Picking one of the crystals of three elements by its Young's modulus

Which of these 12 crystals of three elements has a Young's modulus of 169.1 GPa, within 10.0 GPa? To find out, I calculate the Young's modulus for one candidate at a time with PBE in Quantum ESPRESSO 7.5.

For reference, these are the volumes per atom of the candidates, known from earlier calculations:

\begin{tabular}{lrr}
\hline
candidate & structure & volume per atom (Å³) \\
\hline
GaAlSb2 & P-4m2 & 30.0 \\
Si4SnC5 & I-4m2 & 11.5 \\
VNiSi & half-Heusler & 13.7 \\
CaPdBr6 & R-3 & 30.0 \\
Al3BAs4 & P-43m & 21.0 \\
LaSn2Pb & P4/mmm & 29.0 \\
MgGeO3 & R-3 & 10.1 \\
YSc2N3 & I4/mmm & 12.7 \\
Al4RhIr3 & Im-3m & 13.7 \\
HfNiPb & half-Heusler & 20.1 \\
ZrHf3N4 & Pm-3m & 11.8 \\
KZnF3 & cubic perovskite & 14.0 \\
\hline
\end{tabular}

Among crystals of three elements, a larger volume per atom has mostly gone with a lower Young's modulus in earlier results. That helped decide which candidate to try.

The first calculation, for GaAlSb2, gave 73.3 GPa. The value is too low, so the next choice was Al3BAs4, whose volume per atom is smaller at 21.0 Å³. It came out at 121.0 GPa. The linear estimate from the last two results is a volume per atom of about 11.9 Å³. The remaining candidate nearest to that is ZrHf3N4, at 11.8 Å³, and it gave 387.3 GPa. From the two latest results, a straight line suggests a volume per atom of roughly 19.3 Å³. Among the remaining candidates, HfNiPb is closest with 20.1 Å³. Its result was 163.6 GPa. That matches the target of 169.1 GPa within the tolerance, so this is the crystal I was looking for. It took four runs to find it.